We search 10 crystals that contain silver for one with a shear modulus of 19 GPa. A deviation of up to 1 GPa is accepted. Each candidate is calculated in turn with MACE-MPA-0 in MACE 0.3.16.

The following table lists the volume per atom of the candidates. Each value is taken from earlier calculations.

```
candidate   structure  volume per atom (Å³)
AlAg3      Cu3Au type                17.190
AlAg6Sb          Pmm2                18.652
CaAg2O2          C2/c                18.885
Al2CuAgS4         I-4                20.238
AgSnTeSe          R3m                26.096
InAgSe2          P3m1                29.288
InCuAgAu         Pmm2                17.734
Cu3Ag      Cu3Au type                13.578
Al3CuAg          P3m1                16.569
In5Ag          P4/mmm                25.266
```

Among crystals that contain silver, a larger volume per atom mostly goes with a lower shear modulus. Earlier results show this. We use it to choose the next candidate.

The search begins with CaAg2O2, which gives 11 GPa. The value is too low. We therefore choose a crystal with a smaller volume per atom. That crystal is Al3CuAg, with 16.569 Å³. It gives 23 GPa. Drawing a straight line through the two latest results gives a volume per atom of about 17.341 Å³. The nearest candidate left is AlAg3, with a volume per atom of 17.190 Å³. Its result is 26 GPa. The result for AlAg3 is further from the target than before. This runs against the rule of thumb. Other factors besides the volume per atom play a part. The search continues. Since the result is too high, the next candidate has a larger volume per atom. It is AlAg6Sb, whose volume per atom is 18.652 Å³. The calculation gives 18 GPa. The value meets the target of 19 GPa. The search ends with this crystal.